# Crystals that contain oxygen: which one has the wanted volume per atom

The question is which of 13 crystals that contain oxygen has a volume per atom of 15.690 Å³, within 0.300 Å³. The volume per atom is calculated with MACE-MPA-0 in MACE 0.3.16, one candidate at a time.

Each candidate has a known mean atomic mass. These values are listed here.

```
candidate  structure  mean atomic mass (u)
LuAlO3          C2/m                    50
Ba2ScNbO6       Pmm2                    51
Rb2TaNbO6     P4/mmm                    54
Cd4S3O         Pm-3m                    70
Hf3N2O3         Cmcm                    76
Ga2O3           R-3c                    37
In2Cd3O6         R3m                    60
Sr2FeNiO6     P4/mmm                    39
CaCuTeO         Pmmm                    62
HfHgO3           R32                    85
CdCu2SnO4      P-3m1                    53
Zr3HfO8        P-42m                    48
La2ScFeO6     P4/mmm                    47
```

Among crystals that contain oxygen, a higher mean atomic mass usually goes with a larger volume per atom. The search uses this to pick the next candidate.

The first crystal tried is Zr3HfO8, with a volume per atom of 11.657 Å³. This lies below the target. Next is CaCuTeO, whose mean atomic mass is higher, at 62 u. Its result is 23.121 Å³. A straight line through the last two results puts the target at a mean atomic mass of about 53 u. Of the crystals left, CdCu2SnO4 comes nearest, with 53 u. It gives 14.975 Å³. From a straight line through the last two results, the mean atomic mass should be about 54 u. Rb2TaNbO6, with 54 u, is the nearest one left. It gives 13.655 Å³. The result for Rb2TaNbO6 moved away from the target, against the rule of thumb. So the mean atomic mass is not all that counts. The search goes on. Since the result lies below the target, In2Cd3O6 comes next, with a higher mean atomic mass of 60 u. Its value is 15.622 Å³. This crystal meets the target. No further candidates were checked.